**Determination of the pressure yielding a specified change in volume per atom for Ag (fcc)**

A change in volume per atom of -6.77 %, within 0.40 %, was sought for Ag (fcc) by varying the pressure. All runs were performed with PBEsol in the unnamed code. Results can be obtained at 5, 10, 15 and 20 GPa, and at no other settings.

The search was begun at 15 GPa, where -9.12 % was obtained. As the value was too low and the direction of change was not yet known, a second run was made at 5 GPa. It gave -3.69 %. A linear estimate from the last two runs places the target near 10.7 GPa. The run was made at 10 GPa, the closest setting available, and gave -6.66 %. The value agrees with the target of -6.77 % within the tolerance, and the search was therefore stopped after three runs.